At what share of B replaced by Al does the volume per atom of BN (P-6m2) reach 11.890 Å³, to within 0.020 Å³? We answer this with calculations using rev-vdW-DF2 in VASP. Only the settings 0, 16.7, 66.7, 83.3 and 100 % are open to calculation, and no values in between can be tried.

Our first calculation is made at 83.3 %. It gives 11.829 Å³. The value is too low, but from one run we cannot tell the direction. So we try 100 %, which gives 11.883 Å³. The search is finished, since this value is close enough to 11.890 Å³. It took two runs.